Pressure needed for a chosen lattice parameter b in Sb2Te3 (C2/m)

Question: at which pressure does the lattice parameter b of Sb2Te3 (C2/m) come to 4.2558 Å, within 0.0030 Å? I answer it with PBE+D3(BJ) calculations in CP2K. Only 0, 0.5, 1, 1.5 and 2 GPa can be computed, so I stay with those.

At 0 GPa the result is 4.2831 Å. The value so far is too high. Since pressure usually shortens the lattice parameters, I moved to 1 GPa, which gave 4.2561 Å. That is within the tolerance, so I stop here.